### Finding the biaxial strain in the (111) plane that gives MnCo (CsCl type) a chosen strain normal to the plane

For MnCo (CsCl type), the strain normal to the plane should reach 1.23 %, within 0.20 %. The task is to find the biaxial strain in the (111) plane at which this happens. Each run is an MEAM calculation in LAMMPS. We were limited to runs at -3, -1.5, +1.5 and +3 %.

A first run is made at -3 %. It gives 2.68 %. So far the result is too high. Since a crystal that is stretched in a plane usually gets thinner across it, the next setting should be -1.5 %. The run with -1.5 % gives 1.24 %. This is within the tolerance. The search is complete.